## Finding the pressure at which ZnO (wurtzite) reaches a target mean nearest-neighbour distance

We sought the pressure at which the mean nearest-neighbour distance of ZnO (wurtzite) reaches 1.960 Å, within 0.002 Å, using PBEsol calculations in GPAW 26.7.0. Only the settings 0, 2, 4, 6 and 8 GPa are accessible in the present set of runs.

Our initial setting of 0 GPa gives 1.970 Å.

At this stage the result was too high. It is known that pressure usually brings the atoms closer together, so 2 GPa was chosen next, giving 1.961 Å.

Since this result is within the tolerance, no further runs were needed. In total, the search took two runs.